GaInSb2 (P3m1): finding the biaxial strain in the (0001) plane that gives the wanted volume per atom

The task: find the biaxial strain in the (0001) plane at which GaInSb2 (P3m1) has a volume per atom of 32.16 Å³, within 0.10 Å³. We use PBE in GPAW 26.7.0 for each run. The calculations can be done at -3, -2, -1 and 0 %. No other settings are available.

We start at 0 %. The result is 32.99 Å³. With the value too high, we look to what we know: stretching a crystal usually gives it more volume. This points to -1 %, which gives 32.49 Å³.

Using a straight line through the last two runs, we expect the target near -1.7 %. The closest setting is -2 %, and it gives 31.98 Å³. The settings -2 % and -1 % are neighbours, and the target of 32.16 Å³ lies between their results. Neither result is within the tolerance, though. The closest is -2 %, with 31.98 Å³. A straight line between the two results reaches the target at about -1.6 %.